At which share of Al replaced by In does the density of MgAlPO5 (P2_1/c) reach 4.081 g/cm³? We allow a tolerance of 0.070 g/cm³ and find the answer with PBEsol calculations in the unnamed code. We cannot choose any setting we like here. The only ones we can run are 0, 25, 50, 75 and 100 %.

As a starting point we choose 25 %, and the calculation gives 2.970 g/cm³. So far the value is too low. To learn which way to move, we need a second point, and we take it at 0 %. The result is 2.695 g/cm³.

The result moved away from the target, so we reverse the direction and run at 50 %. It gives 3.222 g/cm³. The last step went the right way but not far enough, so the next run is at 100 %, further on. It gives 4.040 g/cm³. This is within the tolerance, so we stop. In total the search needed four runs.